This search looks for the biaxial strain in the (001) plane that gives Si5GeN8 (Pm) a band gap of 3.868 eV, within 0.020 eV. All runs use PBEsol in VASP 6.6.1. Calculations can be done for 0, +0.75, +1.5 and +2.25 % and for no other settings.

At 0 %, the first calculation gives 3.999 eV. An extreme setting was used for the first run. The value it gave was too high. The search can only move one way from there. +1.5 % came next. It gave 3.742 eV.

By a straight line through the last two results, the target lies near +0.76 %. +0.75 % is the closest setting available. It yields 3.878 eV. This is close enough. The search is complete after three runs.